The aim is to find the biaxial strain in the (001) plane at which CaCu2O4 (I4_1/a) has a volume per atom of 11.22 Å³, to within 0.04 Å³. The runs use MACE-MPA-0 in MACE 0.3.16. The settings available for the runs are -4.5, -3, -1.5 and 0 %, and no others.

First setting: 0 %. Result: 11.46 Å³.

Our value is too high, and stretching a crystal usually gives it more volume. The search therefore moves to -3 %, where we get 10.97 Å³.

A straight line through the last two runs reaches the target at about -1.5 %. The nearest available setting is -1.5 %, which gives 11.21 Å³.

The value lies within the tolerance of the target, so no further runs are needed.

Here is every run from the steps above, listed in the order we made them.

```
strain (%)  volume per atom (Å³)
0                          11.46
-3                         10.97
-1.5                       11.21
```